To find a crystal among 15 crystals that contain copper with a Debye temperature of 271.13 K (within 9.00 K), I calculated candidates one at a time using SevenNet-0 in SevenNet.

Here is the mean nearest-neighbour distance for each candidate, taken from earlier calculations:

| candidate | structure | mean nearest-neighbour distance (Å) |
|---|---|---|
| NiCu2Ir | Cm | 2.53 |
| Co9Cu5 | Amm2 | 2.43 |
| MnCu3 | Cmmm | 2.58 |
| AlInCu | half-Heusler | 2.64 |
| AlInCo2Cu2 | P3m1 | 2.55 |
| NaLiCuW2O8 | P1 | 1.92 |
| Zn2AlCuTe4 | Ama2 | 2.60 |
| MgCu3O4 | P3m1 | 1.96 |
| Al5Ni3Cu2 | C2/m | 2.42 |
| Mg2CuAgAs2 | P-4m2 | 2.70 |
| AlGa2Cu3O6 | C2/m | 1.90 |
| NiCu5O8 | R-3m | 1.94 |
| In2CuAu | Cmmm | 2.79 |
| LaScCu2O4 | C2/m | 1.94 |
| NaCuHg | P-6m2 | 2.87 |

Among crystals that contain copper, a larger mean nearest-neighbour distance mostly goes with a lower Debye temperature, at least in earlier results. That is a useful guide here. The first candidate is AlInCu, and its Debye temperature comes out as 202.33 K. Too low. Moving to a smaller mean nearest-neighbour distance, the next candidate is Al5Ni3Cu2 at 2.42 Å, giving 370.21 K. A straight line through the last two results puts the target at a mean nearest-neighbour distance of about 2.55 Å. Of those left, AlInCo2Cu2 comes nearest (2.55 Å), and it gives 322.68 K. That is too high, so a crystal with a larger mean nearest-neighbour distance comes next: Zn2AlCuTe4, whose mean nearest-neighbour distance is 2.60 Å. It gives 191.67 K. Since the result is below the target, I picked MnCu3, with a smaller mean nearest-neighbour distance of 2.58 Å, and got 276.97 K. With that, the search is over, since this crystal meets the target within tolerance.